Matching a required minimum direct gap within crystals of space group I-42d

We search 10 crystals of space group I-42d for a minimum direct gap of 3.35 eV within 0.10 eV, running r2SCAN in the unnamed code on one candidate after another. Earlier calculations supply the formation energy for every candidate. The table collects these values.

\begin{tabular}{lr}
\hline
candidate & formation energy (eV/atom) \\
\hline
GaAgSe2 & -0.54 \\
Lu2GeTe & -0.72 \\
MgZnS2 & -1.32 \\
NaInS2 & -1.09 \\
MgCdS2 & -1.25 \\
LiAlS2 & -1.49 \\
Lu2SnTe & -0.56 \\
LiGaS2 & -1.21 \\
LiAlSe2 & -1.27 \\
LiAlTe2 & -0.86 \\
\hline
\end{tabular}

The choice draws on earlier results for crystals of space group I-42d: where the formation energy is higher, the minimum direct gap is mostly smaller.

1. First, MgCdS2 yields 2.71 eV.
2. The result falls short of the target. We move to a lower formation energy and take LiAlS2 (-1.49 eV/atom), which yields 4.03 eV.
3. The linear estimate from the last two results points to a formation energy near -1.37 eV/atom. We take MgZnS2 (-1.32 eV/atom), the nearest of those left, and get 3.39 eV.

This crystal meets the target of 3.35 eV, so the search ends after three runs.